The aim is a volume per atom of 26.656 Å³ (tolerance 0.200 Å³) for Zn2CrTe3 (Imm2), to be reached by varying the pressure. Calculations use PBE in VASP 6.6.1. The accessible settings are restricted to 0, 1.5, 3 and 6 GPa.

The search begins at 0 GPa, with a result of 29.876 Å³. The value obtained so far is too high. It is known that pressure lowers the volume per atom, so the search moves to 1.5 GPa and obtains 28.909 Å³. A straight line through the last two runs reaches the target at about 5.0 GPa. The nearest available setting, 6 GPa, gives 26.743 Å³. No further adjustment is required, as this result meets the tolerance.

The table below summarizes every run in chronological order.

```
pressure (GPa)  volume per atom (Å³)
0                             29.876
1.5                           28.909
6                             26.743
```